**Reaching a set lattice parameter a in Al4GaInN6 (Cm) by changing the share of N replaced by S**

For Al4GaInN6 (Cm), which share of N replaced by S brings the lattice parameter a to 11.964 Å, within 0.030 Å? We calculate it with PET-OMat-S, using UPET 0.3.1. Any run has to use one of 0, 5.56, 8.33 and 16.67 %. Settings in between are not available.

Run one, at 16.67 %: 12.407 Å. The first run used an end of the available range and gave a value above the target. Only settings on one side remain, so 8.33 % is run next. It gives 12.084 Å. Drawing a line through the last two points puts the target near 5.2 %. We take 5.56 %, the closest option, and get 11.983 Å. That is within the tolerance, so the search stops here.